At what thickness of a film with (11-20) faces does LiAlO2 (R-3m) have a band gap of 3.629 eV, within 0.006 eV? Calculations with PBEsol in VASP answer this. Of all possible settings, only 5.6, 8.4, 11.2 and 14 Å are covered by calculations.

Starting at 5.6 Å yields 3.514 eV. Too low a value at the very first setting, which lies at one end of the range, leaves settings on one side only. Of these, 11.2 Å is tried next and gives 3.618 eV. The direction was right but the step too small. At 14 Å, further on, the result is 3.632 eV. The search is complete after three runs, since the result lies within the tolerance.